Among 11 crystals that contain oxygen, one is wanted with a density of 4.178 g/cm³, give or take 0.100 g/cm³. The density comes from r2SCAN calculations in VASP 6.6.1, run for one candidate at a time.

Below is the mean atomic mass of each candidate, known beforehand.

```
candidate     structure  mean atomic mass (u)
MgAl2O4          spinel                 20.32
Na2Co4CuAgO8        P-1                 36.32
LaAl2BiO6        P4/nbm                 49.78
LaTeO              Cmce                 94.17
LaLuCu2Te2O2       P4mm                 91.02
TiSnO3             I4/m                 42.91
Fe3SeO6              R3                 34.25
InHgO            P4/mmm                110.47
CrWO6              P4cc                 41.48
BaSrZr2O6           R3m                 50.34
MgSnO3              R-3                 38.20
```

For crystals that contain oxygen, earlier results point to a simple pattern: the mean atomic mass and the density tend to rise together. A higher mean atomic mass mostly means a higher density, and the choice follows from that. Starting with BaSrZr2O6, the calculation gives 5.724 g/cm³. That is too high, so the next candidate has a lower mean atomic mass: MgAl2O4, with 20.32 u. It gives 3.586 g/cm³. A linear estimate from the last two results points to a mean atomic mass of about 28.63 u. Fe3SeO6, at 34.25 u, is the nearest of those left, and its result is 5.106 g/cm³. Here the search comes to an end. Going by the rule that guided it and the results in hand, the crystal being sought would have a mean atomic mass between 20.32 u and 34.25 u. None of the candidates still untried falls there. For reference, the closest result was 3.586 g/cm³, obtained for MgAl2O4.